Our goal is a crystal with an ionisation energy of 6.456 eV, allowing 0.200 eV either way. There are 10 films that contain oxygen to choose from, and each calculation, done with HISS in the unnamed plane-wave code, covers one of them. Before these calculations, the crystal structures had been relaxed with r2SCAN. For each candidate, the band gap is known from earlier calculations and is shown in the table.

```
candidate         crystal structure    film  band gap (eV)
NiAsO4(110)                  I4_1md  13.2 Å           2.01
SiO2(101)                  P4_12_12   4.1 Å           8.41
Ba3IrO6(010)                   C2/m   6.0 Å           2.81
Cu2O(311)                     Pn-3m   5.1 Å           2.53
BaSrCa2Sb2O(100)               I4mm   9.6 Å           0.70
Mg4NiO5(100)                   C2/m  17.1 Å           0.99
V2O5(100)                      Pmmn   5.3 Å           4.70
AuO(110)                     P2_1/c   7.8 Å           0.98
Sr2FeO3(010)                   Immm   7.6 Å           2.74
BiVO4(101)                   I4_1/a   9.3 Å           4.43
```

For films that contain oxygen, earlier results show the band gap and the ionisation energy mostly rising together, so a larger band gap suggests a higher ionisation energy. That guides our choice. As a first try we take SiO2(101). The calculated ionisation energy is 10.312 eV. Since the result exceeds the target, the next candidate has a smaller band gap. This is V2O5(100) (4.70 eV), which gives 10.108 eV. Too high a result points to a smaller band gap, and Mg4NiO5(100), at 0.99 eV, is calculated next, yielding 4.458 eV. A straight line through the last two results puts the target at a band gap of about 2.30 eV. Of the remaining candidates, Cu2O(311) comes nearest (2.53 eV), and it gives 6.533 eV. The result is close enough, so the search can stop here with this crystal.